The strain along [100] under uniaxial stress that gives HfTi2NbO8 (Cmm2) a chosen volume per atom

Runs with PBEsol in VASP 6.6.1 determine the strain along [100] under uniaxial stress at which HfTi2NbO8 (Cmm2) has a volume per atom of 11.37 Å³, within 0.02 Å³. Runs are possible at -2, -1, 0, +1 and +2 % only.

A first run at 0 % returns 11.22 Å³. So far the result is too low, and stretching a crystal usually gives it more volume. The next run therefore uses +1 % and yields 11.30 Å³. By a linear estimate from the last two runs, the target lies at about +1.9 %. At the nearest setting, +2 %, the result is 11.38 Å³. This meets the target of 11.37 Å³ within the tolerance, so no further run follows.

For reference, the table lists each run in the order in which it was performed.

| strain (%) | volume per atom (Å³) |
|---|---|
| 0 | 11.22 |
| 1 | 11.30 |
| 2 | 11.38 |